## The density of states near the Fermi level of crystals that contain silicon and the search for a target value

For a set of 9 crystals that contain silicon, the task is to find one with a density of states near the Fermi level of 0.093 states/eV per atom, within 0.010 states/eV per atom. Candidates are calculated one by one with LDA in GPAW 26.7.0. Before these calculations, the structures were relaxed with a different method, r2SCAN+D3(BJ).

For every candidate, the mean atomic mass is known beforehand, as shown below.

```json
[
  {"candidate": "ZnSiN2", "structure": "P-6m2", "mean atomic mass (u)": 30.37},
  {"candidate": "SiAs2C", "structure": "Pmn2_1", "mean atomic mass (u)": 47.48},
  {"candidate": "SiGeSb2Cl2", "structure": "Pmm2", "mean atomic mass (u)": 69.19},
  {"candidate": "SiP2C", "structure": "Pmn2_1", "mean atomic mass (u)": 25.51},
  {"candidate": "Zn3SiSe", "structure": "P3m1", "mean atomic mass (u)": 60.64},
  {"candidate": "SiGeP2Cl2", "structure": "Pmm2", "mean atomic mass (u)": 38.93},
  {"candidate": "SiTe2", "structure": "CdI2 type", "mean atomic mass (u)": 94.43},
  {"candidate": "TiSiP2I2", "structure": "Pm", "mean atomic mass (u)": 65.28},
  {"candidate": "SiS", "structure": "Cmc2_1", "mean atomic mass (u)": 30.07}
]
```

Among crystals that contain silicon, a higher mean atomic mass has mostly come with a higher density of states near the Fermi level in earlier results. The search used this to decide which candidate to try.

The first candidate is SiGeSb2Cl2, and its density of states near the Fermi level comes out as 0.380 states/eV per atom. Too high, so a crystal with a lower mean atomic mass is tried: SiP2C, at 25.51 u, which gives 0.090 states/eV per atom. The search stopped here, since this crystal gives the required value within the tolerance.